### Finding the strain along [111] under uniaxial stress that gives GdCdHgPt (F-43m) a target Fermi velocity

The question is at which strain along [111] under uniaxial stress the Fermi velocity of GdCdHgPt (F-43m) reaches 6.44 ×10⁵ m/s, within 0.01 ×10⁵ m/s. This is answered by calculations with PBE in the unnamed plane-wave code. The available settings are limited to 0, +0.8, +1.6 and +2.4 %.

Starting at 0 %, the result is 6.55 ×10⁵ m/s.

The first run was made at an extreme of the available settings, and its result was too high. Only settings on one side therefore remain, so +1.6 % was tried next. This gave 6.44 ×10⁵ m/s.

That lies within the tolerance, and no further runs were needed.